Among 8 crystals that contain ruthenium, we look for a bulk modulus of 143.12 GPa, to within 5.00 GPa, running PET-OMAD-S in UPET for one candidate after another. Listed below is the volume per atom for each candidate, taken from earlier calculations.

```
candidate          volume per atom (Å³)
PtRu5 (P-6m2)                    13.588
ScRu (CsCl type)                 15.838
Zr2Nb2RuN5 (R3m)                 10.736
NbAl2Ru (I-4m2)                  14.983
ZrAl2Ru (F-43m)                  15.811
Al8CuRuMo2 (Pmm2)                17.528
RuMoGe2 (P2_1)                   14.564
AlCuRu (I4mm)                    12.765
```

Earlier results for crystals that contain ruthenium show that those with a larger volume per atom mostly have a lower bulk modulus. This guides the choice.

First up: PtRu5, with a bulk modulus of 308.46 GPa. With the value too high, Al8CuRuMo2 is tried next for its larger volume per atom of 17.528 Å³. Result: 110.34 GPa. Too low. Turning to a smaller volume per atom, the next candidate is ScRu (15.838 Å³), which gives 141.10 GPa. With a result matching 143.12 GPa, this crystal is the one looked for. It took three runs.